This search targets a density of 5.468 g/cm³ (within 0.050 g/cm³) for CsBr (CsCl type), varying the pressure. All runs use r2SCAN in VASP 6.6.1. Runs can be performed at 0, 1.5, 3 and 6 GPa, but not at any intermediate setting.

A first run at 0 GPa gives 4.367 g/cm³.
So far the value is too low. We know that pressure raises the density, so the search continues with 1.5 GPa and obtains 4.724 g/cm³.
Drawing a straight line through the latest two points puts the target near 4.6 GPa. At 6 GPa, the closest setting, the result is 5.437 g/cm³.
The result falls within the tolerance, and no further runs are needed.